**Dependence of the lattice parameter c of Ni2SbAs (P-6m2) on pressure**

For Ni2SbAs (P-6m2), the pressure yielding a lattice parameter c of 5.056 Å to within 0.005 Å is sought. SevenNet-l3i5 calculations with SevenNet are used for this purpose. Only the settings 0, 2, 4, 6 and 8 GPa were accessible to the calculations.

A value of 5.163 Å results from the initial calculation at 0 GPa.

The value obtained so far was too high. Since pressure usually shortens the lattice parameters, the search was moved to 2 GPa, where 5.135 Å was obtained.

A linear estimate from the last two runs places the target near 7.6 GPa, so the closest available setting, 8 GPa, is used next and yields 5.056 Å.

The tolerance is therefore satisfied, and the search was completed after three runs.